Tuning the uniaxial stress of HfVCN (R3m) through the strain along [1-100] under uniaxial stress

The aim is to find the strain along [1-100] under uniaxial stress at which HfVCN (R3m) has a uniaxial stress of 6.696 GPa, to within 0.700 GPa. Each run uses PBEsol in VASP. Runs can be performed at -1.5, -0.75, +0.75 and +1.5 % and at no other settings.

The search begins at +0.75 %, which gives 3.350 GPa.

The current result is too low, and more stretching needs more tensile stress. This points to +1.5 % as the next setting. The run there gives 6.594 GPa. The target was 6.696 GPa. This result is within the tolerance, so no further run is needed.